Among 12 crystals of space group Pc, one with a Debye temperature of 635.0 K (within 10.0 K) is sought. Candidates are calculated one after the other with MACE-MPA-0 in MACE 0.3.16.

From earlier calculations, mean nearest-neighbour distance is available for every candidate and is given in the table below.

\begin{tabular}{lr}
\hline
candidate & mean nearest-neighbour distance (Å) \\
\hline
Si3Ge3Sn2 & 2.466 \\
PdPtSiGe & 2.463 \\
ZrVS4 & 2.447 \\
Na2BeSiO4 & 1.821 \\
RbKSnI6 & 3.092 \\
Si6GeSn4C & 2.273 \\
Zn2SiSnN4 & 1.905 \\
Sc3InO6 & 2.094 \\
HfVS4 & 2.437 \\
HfTa2NbV2C4 & 2.143 \\
Zn2SiGeAs4 & 2.426 \\
TiVO4 & 1.898 \\
\hline
\end{tabular}

Among crystals of space group Pc, Debye temperature mostly falls as mean nearest-neighbour distance rises according to earlier results. This trend was used to pick the next candidate.

The first candidate is Si6GeSn4C, for which a Debye temperature of 264.7 K is obtained. This is too low, so a crystal with a smaller mean nearest-neighbour distance is taken next: Na2BeSiO4, with a mean nearest-neighbour distance of 1.821 Å. It gives 654.7 K. From a straight line through the two most recent results, a mean nearest-neighbour distance of about 1.844 Å is expected to meet the target. TiVO4, with 1.898 Å, is nearest among those left and yields 631.8 K. The search therefore stops here, since this is the crystal that was sought.